The objective was a work function of 6.00 eV (tolerance 0.01 eV) for TiSnSe2S2 (single layer), adjusted through the biaxial strain in its plane. Runs were done in VASP with LDA. No runs could be made outside the settings -1, -0.5, 0, +0.5 and +1 %.

At +1 %, the initial run yielded 6.14 eV. Since the first run was already at the limit of the range and gave too high a value, the remaining settings all lay in one direction. 0 % was selected next. Result: 6.08 eV. A straight-line estimate through the last two results gave roughly -1.33 %. Rounded to the nearest available setting, -1 %, this yielded 6.00 eV. That value lay within the tolerance, and the search was closed.

A complete log of the runs, in order of execution, follows.

\begin{tabular}{lr}
\hline
strain (\%) & work function (eV) \\
\hline
1 & 6.14 \\
0 & 6.08 \\
-1 & 6.00 \\
\hline
\end{tabular}